Finding the biaxial strain in the (0001) plane that gives SiC (wurtzite) a target band gap

For SiC (wurtzite), the band gap should come to 2.01 eV, within 0.01 eV. Calculations with PBEsol in VASP determine the biaxial strain in the (0001) plane needed. Calculations are available only at the following settings: -0.8, 0, +0.8 and +1.6 %.

Starting at 0 %, the run gives 2.12 eV.

This is too high, and one run does not show which way to go. A second run at -0.8 % gives 2.01 eV. This lies within the tolerance of the target, so the search ends after two runs.